Using PBEsol in VASP 6.6.1, I searched for the strain along [1-100] under uniaxial stress at which AlN (wurtzite) has a minimum direct gap of 4.148 eV, within 0.005 eV. Only the settings -0.5, 0, +0.5 and +1 % are open to calculation here.

A first calculation at 0 % gives 4.112 eV.

Too low, but from one run alone I could not tell which way to move. A second run at -0.5 % gives 4.148 eV.

I accepted this value, since it lies within the tolerance, and made no further runs.